At what biaxial strain in the plane normal to [001] does the pressure of MgO (rock salt) reach -4.4 GPa, within 0.2 GPa? We answer this with r2SCAN calculations in the unnamed code. The calculations can be done at +0.5, +1, +1.5, +2, +2.5 and +3 %. No other settings are available.

We start at +1.5 %. The result is -3.2 GPa. The last value was too high. Since stretching a crystal lowers the pressure in it, the right move is toward +3 %. The result there is -5.8 GPa.

Using a straight line through the last two runs, we expect the target near +2.19 %. The closest setting is +2 %, and it gives -4.1 GPa. The target lies between the results at +2 % and +3 %. So the next run is at +2.5 %, between the two. It gives -5.0 GPa. So no setting hits the target. The target, -4.4 GPa, falls between the results for +2 % and +2.5 %, two neighbouring settings, but both miss by more than the tolerance. The best we have is +2 %, which gives -4.1 GPa. A straight line between the two results would reach the target near +2.17 %.